The aim here is to find the share of Se replaced by S at which NbPSe (Immm) has a mean nearest-neighbour distance of 2.485 Å, within 0.002 Å, using PBEsol calculations in the unnamed code. Calculations can be carried out only at 0, 25, 50, 75 and 100 %, so any answer is restricted to these settings.

The first run, at 75 %, gives 2.461 Å.

Too low. A single run cannot indicate the direction of change, so we try 100 % next, which gives 2.453 Å.

The change was in the wrong direction, so we turn back and run at 25 %, which yields 2.490 Å.

The target lies between the results at 25 % and 75 %, so the next run is at 50 %, between the two. It gives 2.484 Å.

As this falls within the tolerance, the search is complete after four runs.

An interpolation between the runs puts the exact target of 2.485 Å at roughly 45.8 %.

All runs from this workflow are summarised in the following table, in order of execution.

```json
[
  {"share replaced (%)": 75, "mean nearest-neighbour distance (Å)": 2.461},
  {"share replaced (%)": 100, "mean nearest-neighbour distance (Å)": 2.453},
  {"share replaced (%)": 25, "mean nearest-neighbour distance (Å)": 2.490},
  {"share replaced (%)": 50, "mean nearest-neighbour distance (Å)": 2.484}
]
```